**Target mean nearest-neighbour distance: a search among crystals of space group P2/m**

This workflow searches 10 crystals of space group P2/m for a mean nearest-neighbour distance of 2.199 Å, accepting results within 0.030 Å. Each candidate is calculated in turn with PBE in CP2K 2026.2.

The mean atomic mass of each candidate is already known and is listed below.

```
candidate  mean atomic mass (u)
Al2CoCu                   44.11
ZrHf5N6                   88.98
HfTiRu2O8                 46.37
CuAgRu2                   93.39
AlInCu2                   67.22
Ge6Se5S                   71.89
MgCuF3                    28.97
CrMoC2S2                  39.35
HfTiTa2N4                 80.54
TaNbMo2                  116.44
```

In earlier results for crystals of space group P2/m, crystals whose mean atomic mass is higher mostly have a mean nearest-neighbour distance that is larger as well. This trend steers the search.

We begin with MgCuF3, which gives 1.910 Å.

As the value falls short of the target, a crystal with a higher mean atomic mass is chosen next. This is HfTiRu2O8, at 46.37 u, and the result is 2.000 Å.

The last two results, joined by a straight line, indicate a mean atomic mass of around 84.84 u. The closest candidate still available is ZrHf5N6 (88.98 u). Its result is 2.248 Å.

Linear estimate for the mean atomic mass at the target: about 80.56 u. Nearest remaining candidate: HfTiTa2N4, at 80.54 u, giving 2.188 Å.

This crystal meets the target of 2.199 Å, which concludes the search after four runs.